This section looks for the biaxial strain in the (001) plane at which the density of Zn8Cu5 (I-43m) comes to 8.10 g/cm³ (to within 0.01 g/cm³). The calculations use PET-OMat-S in UPET. Only the settings -1, -0.5, 0, +0.5 and +1 % are available for calculation.

A first calculation at 0 % yields 8.01 g/cm³. The current value is too low. It is known that stretching a crystal usually lowers its density, so the appropriate next step is -0.5 %, for which the value is 8.06 g/cm³.

A linear estimate from the last two runs puts the target at roughly -0.90 %. We therefore run at -1 %, the closest available setting, and obtain 8.10 g/cm³. The result falls within the tolerance, so no further runs are needed. In all, three runs were made.